The goal here is to find, among 11 crystals of space group I-4, one with a mean nearest-neighbour distance of 2.11 Å, within 0.03 Å. Candidates were calculated one after another with PBEsol in VASP.

The candidates are listed below together with their mean atomic mass, which was already available.

```
candidate   mean atomic mass (u)
CaMgSi2P4                     31
ScPO4                         23
MgZnGaAgS4                    49
MgCdPb2N4                     76
Hg2GeSnP4                     90
Zn2AlPN4                      31
HfSi2SnO8                     40
MgZnSi2As4                    56
MgAg2SnS4                     61
Al2AsPO8                      24
InPS4                         46
```

The choice is guided by earlier results for crystals of space group I-4. In these, crystals with a higher mean atomic mass mostly also have a larger mean nearest-neighbour distance.

A first calculation for ScPO4 yields a mean nearest-neighbour distance of 1.61 Å. That is too low, so a crystal with a higher mean atomic mass comes next: MgZnSi2As4, with a mean atomic mass of 56 u. It gives 2.40 Å. A linear estimate from the last two results points to a mean atomic mass near 44 u. The closest remaining candidate is InPS4, at 46 u, which yields 2.12 Å. The search is finished: this is the crystal that was sought, found after three runs.